Finding the biaxial strain in the (001) plane that sets the minimum direct gap of Ge (diamond)

The task is to find the biaxial strain in the (001) plane at which Ge (diamond) has a minimum direct gap of 0.16 eV, within 0.02 eV. Each trial is an r2SCAN calculation in GPAW. The crystal structures had been relaxed beforehand with PBEsol. Only the settings -2, -1, 0 and +1 % can be computed. Intermediate values are not available.

The first run, at 0 %, gives 0.37 eV. Since the result is too high and its trend is not yet known, a second calculation is carried out at +1 %, giving 0.15 eV. This lies within the tolerance, so we are finished after two runs. To hit 0.16 eV exactly, interpolation between the runs points to a setting of about +0.95 %.